Screening crystals of three elements for a target maximum zone-centre phonon frequency without LO shift

Task: find which of 15 crystals of three elements has a maximum zone-centre phonon frequency without LO shift of 628.1 cm⁻¹, within 20.0 cm⁻¹. Maximum zone-centre phonon frequency without LO shift is calculated one candidate at a time with PET-MAD-S 1.6 in UPET 0.3.1. Candidates and their mean atomic mass, known beforehand:

```
candidate  structure  mean atomic mass (u)
Nb2MoO8         Cmm2                    37
In5Sb4As        Imm2                   114
InCuSn        I4/mmm                    99
InBSb2         P-4m2                    92
Hf3W4Si5          Cm                   118
Li2ZnAl      Heusler                    27
Tl3Br2Cl       P-6m2                   135
Li3WF6         Fm-3m                    32
TiAlPt2       P4/mmm                   116
HfZnF6           R-3                    45
Zn4SeO7        F-43m                    38
Ag2AuPd         Pmm2                   130
TiSnS4          Imma                    49
ZrCdN2          R-3m                    58
NaAuAs      P6_3/mmc                    98
```

Earlier results for crystals of three elements show that those with a higher mean atomic mass mostly have a lower maximum zone-centre phonon frequency without LO shift. This guides the choice of the next candidate.

The first candidate is In5Sb4As, with a maximum zone-centre phonon frequency without LO shift of 206.1 cm⁻¹. Nb2MoO8 follows, chosen for its lower mean atomic mass of 37 u. Result: 884.0 cm⁻¹. Linear estimate: mean atomic mass near 66 u. The nearest remaining candidate, ZrCdN2 at 58 u, gives 580.3 cm⁻¹. A straight line through the last two results puts the target at a mean atomic mass of about 55 u. Closest among those left is TiSnS4 (49 u), which gives 365.6 cm⁻¹. TiSnS4 does not follow the rule of thumb. Its result moved away from the target, so mean atomic mass alone does not decide. To raise the value, Zn4SeO7 (mean atomic mass 38 u, so lower) is tried: 672.5 cm⁻¹. The last two results, joined by a straight line, point to a mean atomic mass of about 40 u. Next is HfZnF6 (45 u): 635.2 cm⁻¹. The result lies within the tolerance, so the search stops at this crystal.